To find the biaxial strain in the (0001) plane that gives Al2InN3 (P3m1) a volume per atom of 12.35 Å³ (within 0.06 Å³), I ran a series of PBEsol calculations in Quantum ESPRESSO 7.5. The set of settings is fixed at -3, -1.5, 0, +1.5 and +3 %, and runs outside that set are not possible.

A first run at -1.5 % comes out at 11.77 Å³.

Here it helps to recall that stretching a crystal usually gives it more volume. The value is currently too low, so the next run uses +1.5 % and gives 12.32 Å³.

That counts as a match for the target, and the search is finished after two runs.